This section determines the pressure at which the lattice parameter b of NiSi (Pnma) equals 3.319 Å to within 0.001 Å, using PBEsol calculations in VASP 6.6.1. Calculations can be carried out only at 0, 2, 4 and 8 GPa.

The first run, at 0 GPa, gives 3.326 Å.
The current value is too high. It is known that pressure usually shortens the lattice parameters. The search therefore moves to 2 GPa, which yields 3.319 Å.
The result is within the tolerance, so the search is complete after two runs.